Among 9 crystals of space group Pmmn, one with a minimum optical phonon frequency of 53.4 cm⁻¹ (tolerance 3.0 cm⁻¹) is sought. Each candidate is calculated in turn at the PBEsol level in VASP 6.6.1. Values of volume per atom for each candidate, from earlier calculations, are listed below.

| candidate | volume per atom (Å³) |
|---|---|
| MgHgO2 | 12.2 |
| MgZnO2 | 9.5 |
| NiPd | 12.6 |
| AlNi | 11.9 |
| NaTa3O8 | 14.3 |
| CuIr | 13.0 |
| InAu2Sb | 22.4 |
| MgCdO2 | 11.3 |
| HfTiN2 | 10.4 |

The selection uses a trend from earlier results for crystals of space group Pmmn: where the volume per atom is larger, the minimum optical phonon frequency is mostly lower.

The search starts with CuIr, which gives 100.7 cm⁻¹. Too high. Moving to a larger volume per atom, the next run is NaTa3O8 (volume per atom 14.3 Å³), with a result of 51.7 cm⁻¹. The crystal therefore matches the target, and no further candidates are needed.